Calculations with PBEsol in VASP 6.6.1 are used to find the strain along [110] under uniaxial stress at which the density of AlGaCo2 (P4/mmm) is 7.82 g/cm³, within 0.01 g/cm³. Within the present scheme, calculations are possible exclusively at 0, +1, +2 and +3 %.

The first run, at 0 %, gives 7.85 g/cm³.

The current value is too high. It is known that stretching a crystal usually lowers its density. The search therefore moves to +1 %, which yields 7.82 g/cm³.

Since this is within the tolerance, the search terminates here, having required two runs.